The mean nearest-neighbour distance of Pt2SiGe (P2_1/m) was to be brought to 2.4734 Å, within 0.0010 Å, by choosing the biaxial strain in the (010) plane. Each run used PBE in CP2K. Runs were possible only at -1.5, 0, +1.5 and +3 %.

At 0 %, the first run gave 2.4631 Å. The last value came out too low. As stretching a crystal usually moves its atoms apart, the appropriate side was clear, and +3 % produced 2.4772 Å. The last two results, joined by a straight line, pointed to about +2.2 %. The nearest setting was +1.5 %, which gave 2.4713 Å. The search ended without a match. Neighbouring settings +1.5 % and +3 % bracketed 2.4734 Å, yet both missed the tolerance. +1.5 % came nearest with 2.4713 Å, and a straight line between the two results crossed the target near +2.0 %.